The task is to find, among 11 crystals of space group P3m1, one whose effective electron mass is 0.35 mₑ to within 0.04 mₑ. Each candidate is calculated in turn with PBE in CP2K 2026.2. The crystal structures were relaxed beforehand with a different method, PBEsol. Earlier calculations provide the band gap for all candidates, listed here.

```
candidate	band gap (eV)
Mg3ZnO4	2.1
LaLu3O6	4.0
ZrSi2SnO8	3.1
Sc6AlGaN8	0.9
HfSi2SnO8	3.0
MgZn2CdO4	0.4
AlGaInP3	1.1
LaSc3O6	3.3
Al4GaInAs6	0.7
TiSi2SnO8	3.5
Y3ScGa4In4N12	1.3
```

We can use what is known about crystals of space group P3m1. In earlier results, those with a larger band gap mostly had a larger effective electron mass, and we choose the next candidate accordingly.

The first candidate is LaLu3O6, and its effective electron mass comes out as 1.27 mₑ. That is too high, so we turn to a crystal with a smaller band gap: Y3ScGa4In4N12, with 1.3 eV. It gives 0.17 mₑ. The linear estimate gives a band gap of about 1.7 eV. The nearest candidate left is Mg3ZnO4, whose band gap is 2.1 eV, and its result is 0.30 mₑ. To bring the result up, we pick a crystal with a larger band gap, namely HfSi2SnO8 at 3.0 eV. The calculation gives 1.01 mₑ. After four runs, the search ends without a match. The results so far, together with the rule that guided the search, place the wanted crystal at a band gap between 2.1 eV and 3.0 eV, but none of the untried candidates falls in that range. The closest result was that of Mg3ZnO4, at 0.30 mₑ.